**Determination of the pressure at which Fe5Ni3Pt2 (P2/m) attains a target lattice parameter b**

It was to be determined at which pressure the lattice parameter b of Fe5Ni3Pt2 (P2/m) comes to 2.5402 Å within 0.0040 Å. Calculations were performed with UPET at the PET-OMat-S level. No runs can be carried out except at 0, 4, 8 and 12 GPa.

The starting point was 0 GPa, for which 2.6255 Å was found. A value that is too high has been obtained up to this point. Since pressure usually shortens the lattice parameters, the setting 8 GPa is selected next, and the result is 2.5424 Å. This lies within the tolerance, and the search is ended.